Here we search for the biaxial strain in the (0001) plane that gives SiC (P6_3mc) an in-plane stress of 17.2 GPa, with a tolerance of 3.0 GPa, by running Tersoff calculations in LAMMPS. Runs are available at -3, -1.5, +1.5 and +3 % and at no other settings.

We start at −3 % and get −206.6 GPa.
The result is too low, and more stretching needs more tensile stress. Following that, we choose −1.5 % for the next run and obtain −9.7 GPa.
We moved in the right direction, just not far enough. At +1.5 % we get 8.6 GPa.
A linear estimate from the last two runs points to about +2.9 %. The nearest setting available is +3 %, and there the result is 16.1 GPa.
We are now close enough to the target of 17.2 GPa, and the search is complete after four runs.

The runs described so far are summarised below, in the order in which they were done.

| strain (%) | in-plane stress (GPa) |
|---|---|
| −3 | −206.6 |
| −1.5 | −9.7 |
| 1.5 | 8.6 |
| 3 | 16.1 |